At which biaxial strain in the (100) plane the mean nearest-neighbour distance of MgZn4O5 (I-4m2) comes to 1.987 Å, within 0.001 Å, is settled here by calculations with PBE in VASP. Only the settings -4.5, -3, -1.5 and 0 % were available for the runs.

The first run, at -3 %, gives 1.978 Å.

It is known that stretching a crystal usually moves its atoms apart. With the present value too low, the next run therefore uses 0 %, which yields 1.999 Å.

A straight line through the last two runs reaches the target at about -1.7 %. The nearest available setting is -1.5 %, and it gives 1.987 Å.

The tolerance is satisfied at this point, which concludes the search.

In the table below, the runs described above appear in the order in which they were carried out.

```
strain (%)  mean nearest-neighbour distance (Å)
-3                                        1.978
0                                         1.999
-1.5                                      1.987
```